Suppose we need a crystal with a band gap of 2.4 eV, within 0.1 eV, and we have 11 crystals that contain arsenic to choose from. The band gap is calculated with PBE0@PBE in GPAW, one candidate at a time. Before these calculations, the crystal structures had already been relaxed with a different method, PBE+D3(BJ). To guide the search, we use the mean atomic mass, which is already known for every candidate and is listed in the following table.

```
candidate        mean atomic mass (u)
SrPbAsBr (Pmm2)                112.41
AsPF10 (P-1)                    24.66
As2Te3 (C2/m)                  106.53
AgAsH4O4 (P2/m)                 25.08
AlB3As4 (Imm2)                  44.89
LiAsO3 (R3m)                    25.97
GaBAsN (P-6m2)                  42.37
SbAsTe2S (R3m)                  96.79
Sb7AsS12 (Pm)                   65.60
As2S3 (Pnma)                    49.20
GaB3AsN3 (Pmm2)                 27.39
```

For crystals that contain arsenic, earlier results suggest that a higher mean atomic mass usually goes together with a smaller band gap. This gives us a useful hint about which candidate to try next. For Sb7AsS12, the first candidate, the result is 2.2 eV. To bring the value up toward the target, we pick a crystal with a lower mean atomic mass, namely As2S3 with 49.20 u. It yields 2.4 eV. With this result we have found the crystal we were after, and no further calculations are needed. In total, the search for 2.4 eV took two runs.